Among 9 sheets that contain zirconium, the aim was to find one with an ionisation energy of 6.49 eV, within 0.03 eV. Each candidate was calculated separately with LDA in SIESTA 5.4.2. All crystals had first been relaxed with r2SCAN+D3(BJ), and these structures were then used for the calculations.

Earlier calculations had given the band gap for each candidate, as shown in the following table.

| candidate | form | band gap (eV) |
|---|---|---|
| Zr2PtSnS8 | 2 layers | 0.97 |
| Zr2HfTiSe8 | single layer | 0.17 |
| ZrHf2TiSe8 | 2 layers | 0.16 |
| ZrS2 | 3 layers | 0.96 |
| Zr2HfSnS8 | 2 layers | 0.73 |
| ZrHf4Se10 | 2 layers | 0.49 |
| Zr2Hf3SeS9 | single layer | 0.94 |
| ZrHfTiS6 | 2 layers | 0.59 |
| ZrHfS4 | 3 layers | 0.98 |

Earlier results showed a trend for sheets that contain zirconium: those with a larger band gap mostly had a higher ionisation energy. This guided which candidate was tried.

First, Zr2Hf3SeS9 was calculated, giving an ionisation energy of 6.31 eV.

This was too low, so a crystal with a larger band gap was chosen next: ZrHfS4, whose band gap was 0.98 eV. It gave 6.56 eV.

Because the result was too high, the search turned to a smaller band gap. ZrS2, with a band gap of 0.96 eV, gave 6.47 eV.

This identified the crystal that had been sought, so no more candidates were checked.